To establish the thickness of a film with (11-20) faces at which the ionisation energy of GaAlAs2 (P3m1) equaled 5.4 eV to within 0.1 eV, a series of PBEsol calculations was run in the unnamed code. Only the settings 4, 8, 12 and 16 Å were available for the calculations.

At 12 Å, the initial run resulted in 5.2 eV.

The result fell short of the target. Since one run could not indicate the direction, a further run followed at 8 Å, which gave 5.4 eV. This met the target of 5.4 eV within the tolerance, completing the search after two runs.